## Finding the biaxial strain in the (001) plane at which AlB2N3 (P-4m2) reaches a target mean nearest-neighbour distance

We want the biaxial strain in the (001) plane at which AlB2N3 (P-4m2) has a mean nearest-neighbour distance of 1.6692 Å, give or take 0.0006 Å. To find it we run HSE06 calculations with VASP 6.6.1. We're limited here, because the only settings available for a run are 0, +0.5, +1 and +1.5 %.

First we try 0 %. That gives 1.6569 Å. The value so far is too low, and since stretching a crystal usually moves its atoms apart, the next setting to try is +1 %, which gives 1.6651 Å. From the last two runs, a straight line suggests about +1.50 %. So +1.5 % is next, being the nearest we have, and it comes out at 1.6692 Å. That result is within the tolerance, and the search ends.